Screening crystals that contain lithium for a target elastic constant C13

To find which of 12 crystals that contain lithium has an elastic constant C13 of 113.6 GPa within 4.0 GPa, candidates are calculated one at a time with PET-OMat-S in UPET.

For each candidate, the mean nearest-neighbour distance is already known from earlier calculations:

```
candidate      structure  mean nearest-neighbour distance (Å)
Li4In2CoAg           R3m                                2.683
Li2NbSbO6            R-3                                1.987
LiFe3Co3SiGe3        R3m                                2.389
CsLiCoF4          P4/mmm                                2.202
LiAl2CuPd4          R-3m                                2.610
NaLi2ZrCuSe4       P-42m                                2.600
LiAlS2             I-42d                                2.318
LiTi2           P6_3/mmc                                2.660
Li3Nb2Ir3B           R3m                                2.184
LiGe2BiP4            I-4                                2.432
SrLiGaP2           I-4m2                                2.633
Li2IrMoO6            R-3                                1.946
```

In earlier results for crystals that contain lithium, mean nearest-neighbour distance and elastic constant C13 have mostly moved in opposite directions, a larger mean nearest-neighbour distance going with a lower elastic constant C13. This helps decide which candidate to try.

The search starts with SrLiGaP2, whose elastic constant C13 comes out as 23.9 GPa.

To bring the value up, a crystal with a smaller mean nearest-neighbour distance is chosen: Li2IrMoO6, at 1.946 Å. It gives 114.7 GPa.

Since the value is within the tolerance, this crystal is the answer, and no further crystals need to be checked.